This page tracks a search through 8 crystals of space group C2 for a minimum direct gap of 3.990 eV within 0.100 eV, with each candidate calculated separately in VASP at the r2SCAN level. The geometries were taken from an earlier relaxation with PBE.

For guidance, the table below gives the known mean atomic mass of each candidate.

```
candidate  mean atomic mass (u)
Cs2BiPO4                  71.22
Bi2AsPO8                  54.32
BiSbS3                    85.38
Cs2BiSbO4                 82.57
Cs2BiAsO4                 76.71
ZrSi2O6                   27.04
Li4NbSbO6                 28.20
LaB3O6                    26.73
```

Among crystals of space group C2, a higher mean atomic mass has mostly gone together with a smaller minimum direct gap in earlier results. We use this to choose the next candidate.

A first calculation for ZrSi2O6 gives a minimum direct gap of 5.924 eV. The target lies below this value. The next crystal should have a higher mean atomic mass, and Bi2AsPO8, at 54.32 u, is chosen. Its result is 3.999 eV. This is the crystal we were looking for, so the search ends here, after two runs.